**A search among crystals that contain hafnium for a chosen volume per atom**

Calculations in VASP 6.6.1 with r2SCAN+D3(BJ) give the volume per atom of one candidate at a time. The search covers 14 crystals that contain hafnium. The target is 23.614 Å³, within 0.200 Å³. The table lists the known mean atomic mass of each candidate:

```
candidate	mean atomic mass (u)
ZrHfSe4 (P2/c)	98
Hf3TiS8 (P2/m)	70
HfBr4 (P2/c)	100
HfSeS (P2_1/m)	97
Hf4TeSe3S4 (P1)	101
HfSe2 (CdI2 type)	112
ZrHf2Se6 (C2/m)	102
HfSeS (R3m)	97
Hf3Te2Se3S (Cm)	118
HfTiS4 (P2/m)	59
Zr2HfSnSe8 (Cm)	93
ZrHf2Te2S4 (C2/m)	92
Hf2CO2 (I4/mmm)	80
Zr2HfTaSe8 (C2/m)	98
```

The choice is guided by earlier results. In crystals that contain hafnium, a higher mean atomic mass mostly comes with a larger volume per atom.

The first candidate is Hf4TeSe3S4. Its volume per atom comes out at 24.684 Å³. That is too high. So a crystal with a lower mean atomic mass comes next: HfSeS (P2_1/m), whose mean atomic mass is 97 u. It gives 23.805 Å³. That is close enough to 23.614 Å³. The search ends after two runs.